Which of the 9 crystals of three elements reaches a maximum zone-centre phonon frequency without LO shift of 291 cm⁻¹, within 10 cm⁻¹? The candidates are calculated in turn with PBE, using VASP.

For all candidates, the mean atomic mass is known in advance:

| candidate | mean atomic mass (u) |
|---|---|
| ZnCd3Te4 (P3m1) | 114.13 |
| YScN2 (P4/mmm) | 40.47 |
| CaPdBr6 (R-3) | 78.24 |
| TiCo2Sn (Heusler) | 71.11 |
| NiMoSi (half-Heusler) | 60.91 |
| TaAlRu2 (Heusler) | 102.52 |
| LiCrRu2 (Heusler) | 65.27 |
| Al4RhIr3 (Im-3m) | 98.44 |
| GeSnO4 (I4_1md) | 42.56 |

In earlier results for crystals of three elements, the mean atomic mass and the maximum zone-centre phonon frequency without LO shift mostly move in opposite directions: a higher mean atomic mass goes with a lower maximum zone-centre phonon frequency without LO shift. This is used to select the next candidate. Starting with CaPdBr6, the maximum zone-centre phonon frequency without LO shift is found to be 227 cm⁻¹. Too low. We move to a lower mean atomic mass and take TiCo2Sn, whose mean atomic mass is 71.11 u. The result is 218 cm⁻¹. The calculation for TiCo2Sn does not follow the rule of thumb, since it moved away from the target. The mean atomic mass alone is therefore not decisive, and the search continues. Since the value lies below the target, NiMoSi follows, with its lower mean atomic mass of 60.91 u. It yields 284 cm⁻¹. This crystal is therefore the one that was sought, and the search ends here.